Search over biaxial strain in the (001) plane for a target mean nearest-neighbour distance in SrTi2PbO6 (P4/mmm)

The question addressed here is what biaxial strain in the (001) plane gives SrTi2PbO6 (P4/mmm) a mean nearest-neighbour distance of 2.129 Å, within 0.002 Å. It is answered by a sequence of MACE-MPA-0+D3(BJ) calculations in MACE 0.3.16. Calculations are available only at the following settings: -2, -1, 0, +1 and +2 %.

Starting at 0 %, the value obtained is 2.123 Å. So far the result is too low. It is known that stretching a crystal usually moves its atoms apart. The search therefore moves to +1 %, which yields 2.129 Å. This value meets the target of 2.129 Å within the tolerance, which concludes the search.